We determine, with PBE calculations in CP2K 2026.2, the biaxial strain in the (001) plane that brings the density of states near the Fermi level of Si6GeC (Pm) to 0.158 states/eV per atom within 0.004 states/eV per atom. The available settings are limited to -4.5, -3, -1.5 and 0 %.

We start at 0 %, which gives 0.073 states/eV per atom. The first run sat at the limit of the available settings and fell short of the target. The next run, with -3 %, gives 0.141 states/eV per atom. The last step went in the right direction but not far enough, so the next run is at -4.5 %. It gives 0.158 states/eV per atom. This run is within the tolerance, and the search concludes after three runs.

The table below lists all runs described above, in the order in which they were performed.

```json
[
  {"strain (%)": 0, "DOS within 0.2 eV of the Fermi level (states/eV per atom)": 0.073},
  {"strain (%)": -3, "DOS within 0.2 eV of the Fermi level (states/eV per atom)": 0.141},
  {"strain (%)": -4.5, "DOS within 0.2 eV of the Fermi level (states/eV per atom)": 0.158}
]
```